Here the task is to tune the strain along [1-100] under uniaxial stress until the minimum optical phonon frequency of BN (P-6m2) is 45 cm⁻¹, within 1 cm⁻¹. The runs are done with r2SCAN+rVV10 in VASP 6.6.1. The available runs cover -4.5, -3, -1.5 and 0 %, and no other settings.

Our first run is at 0 %. The result is 58 cm⁻¹. With -1.5 %, the next run gives 54 cm⁻¹. This is the only direction left, because the first run used the last setting at one end of the range and its value was too high.

Fitting a straight line through the last two runs gives about -4.9 % for the target. The next run is therefore at -4.5 %, the nearest available setting, and gives 45 cm⁻¹. The result is within the tolerance, and the search is finished after three runs.